**Determination of the strain along [111] under uniaxial stress at which GaAs (zinc blende) attains a prescribed mean nearest-neighbour distance**

The following question is considered: at which strain along [111] under uniaxial stress is a mean nearest-neighbour distance of 2.4349 Å obtained for GaAs (zinc blende), within 0.0030 Å? It is answered by calculations with PET-OMAD-S in UPET 0.3.1. The settings open to calculation are restricted to -4.5, -3, -1.5 and 0 %.

The search is begun at -3 %, where 2.4159 Å is obtained. Because the current result is too low and stretching a crystal usually moves its atoms apart, the search proceeds to 0 %. The value found there is 2.4527 Å. From a straight line through the two most recent results, the target is expected at about -1.5 %. At -1.5 %, the closest setting available, 2.4335 Å is obtained. With this result the target of 2.4349 Å is reached within the tolerance, and the search is ended.

For reference, the runs are summarised below in the sequence in which they were made.

```
strain (%)  mean nearest-neighbour distance (Å)
-3                                       2.4159
0                                        2.4527
-1.5                                     2.4335
```